# Finding the thickness of a film with (11-20) faces that gives ScAlInN3 (P3m1) the band gap we want

Our task is to find the thickness of a film with (11-20) faces at which ScAlInN3 (P3m1) has a band gap of 0.344 eV, within 0.004 eV. We shall do this by running PBEsol calculations in VASP. We are limited to a fixed set of settings here, namely 4.7, 6.2, 7.8 and 9.4 Å, so no other values can be chosen.

The first run, at 4.7 Å, gives 0.000 eV.

Our first run sat at one end of the range of settings, and the value it gave was too low. The only way forward is towards the other end, so we try 7.8 Å next and obtain 0.344 eV. The result is close enough to the target value of 0.344 eV, so no further runs are needed.